We searched 13 crystals with the half-Heusler structure for a band gap of 0.5 eV within 0.1 eV, running GLLB-SC in GPAW 26.7.0 on one candidate at a time. The geometries used here came from an earlier relaxation with r2SCAN.

Each candidate's mean atomic mass, known beforehand, is listed here.

```
candidate  mean atomic mass (u)
BaSrSn                      115
BaSrSi                       84
TiRuTe                       92
LiMgN                        15
ZrCoSb                       91
ZrPdSn                      105
TiCoSb                       76
TiPdSn                       91
LiMgAs                       35
ZrCoBi                      120
LiMgP                        21
LiZnAs                       49
BaSrGe                       99
```

Earlier results for crystals with the half-Heusler structure showed that those with a higher mean atomic mass mostly had a smaller band gap, and this guided the choice. For the first candidate, LiMgAs, the band gap came out as 2.6 eV. Since the result was too high, we chose BaSrGe, with a higher mean atomic mass of 99 u. It gave 0.8 eV. The value exceeded the target, so we moved to a higher mean atomic mass and took ZrPdSn (105 u), which gave 0.5 eV. With this result the crystal was identified, and the search was complete.